At which biaxial strain in the (001) plane does the volume per atom of HfNbCN (P4/mmm) come to 11.62 Å³, within 0.01 Å³? Calculations with PBE in Quantum ESPRESSO give the answer. Results can be looked up for the settings 0, +0.5, +1 and +1.5 %, but not for any intermediate setting.

We start at 0 %, which gives 11.53 Å³. We know that stretching a crystal usually gives it more volume. With the value too low, the next run uses +0.5 % and gives 11.62 Å³. This is within the tolerance, so the search stops here.